Calculations with EV93 (VASP 6.6.1) were run on one candidate after the other to find which of 11 crystals that contain arsenic has a band gap of 1.35 eV, with a tolerance of 0.06 eV. Before these calculations, the structures had been relaxed with r2SCAN.

For each candidate, the known mean atomic mass is given in the following table.

<table>
<tr><th>candidate</th><th>mean atomic mass (u)</th></tr>
<tr><td>Ca8Bi3AsO2 (Amm2)</td><td>75.3</td></tr>
<tr><td>PtAs (NiAs type)</td><td>135.0</td></tr>
<tr><td>In7Sb2As5 (R3m)</td><td>101.6</td></tr>
<tr><td>Ca4As2O (I4/mmm)</td><td>46.6</td></tr>
<tr><td>AsNO (Cc)</td><td>35.0</td></tr>
<tr><td>BaBe2As2 (I4/mmm)</td><td>61.0</td></tr>
<tr><td>FeAsSe (P2_1/c)</td><td>69.9</td></tr>
<tr><td>Ga7Sb2As5 (R3m)</td><td>79.0</td></tr>
<tr><td>MgSiAs2 (I-42d)</td><td>50.6</td></tr>
<tr><td>Ca8BiAs3O2 (Amm2)</td><td>56.2</td></tr>
<tr><td>Ca4BiAsO (Cmcm)</td><td>65.7</td></tr>
</table>

The choice of candidates was guided by earlier results for crystals that contain arsenic, in which those with a higher mean atomic mass mostly show a smaller band gap.

1. The search opens with FeAsSe, whose band gap comes out at 0.46 eV.
2. Since the value falls short, a candidate with a lower mean atomic mass comes next. That is Ca4As2O (46.6 u), which gives 1.40 eV.

This matches 1.35 eV within the tolerance, and the search ends with this crystal.